The aim is to find which of 11 crystals that contain aluminium has a minimum optical phonon frequency of 71.41 cm⁻¹, within 4.00 cm⁻¹, calculating one candidate at a time with PBE in VASP.

Listed here is volume per atom for the candidates, as found in earlier calculations.

```
candidate    structure  volume per atom (Å³)
Al2Ga3AsP4        Imm2                  21.4
Al3InSb4           R3m                  31.7
AlGaCu2O4         P2/m                  10.8
Al4SbAsP2         Pmm2                  23.6
LiAlO2            P3m1                  10.3
Al2NiCu        Heusler                  12.6
AlSbPN             R3m                  18.8
Al3In2As3P2        R3m                  24.6
AlGa3Bi2As2         Cm                  28.2
Al2GaInP4        P-4m2                  22.1
AlAuC2N4          C2/m                  12.3
```

Guiding the choice is a rule from earlier results for crystals that contain aluminium: as volume per atom rises, minimum optical phonon frequency mostly falls.

For the first candidate, Al2Ga3AsP4, the minimum optical phonon frequency comes out at 76.04 cm⁻¹.

Since the result is too high, Al2GaInP4 is chosen next for its larger volume per atom of 22.1 Å³, and it gives 70.92 cm⁻¹.

Being within the tolerance, this crystal concludes the search.